The thickness of a film with (10-10) faces required for a target minimum direct gap in LiIO3 (P6_3)

A series of PBEsol calculations with Quantum ESPRESSO was used to identify the thickness of a film with (10-10) faces at which the minimum direct gap of LiIO3 (P6_3) comes to 3.89 eV, within 0.05 eV. Calculations are available only at the following settings: 4.7, 9.4, 14 and 18.7 Å.

An initial calculation at 4.7 Å yields 4.56 eV. The first run used the extreme setting and returned a value that was too high. This left settings on a single side of it, of which 9.4 Å was tried next. The result was 3.91 eV. The result is within the tolerance, so no further runs were required.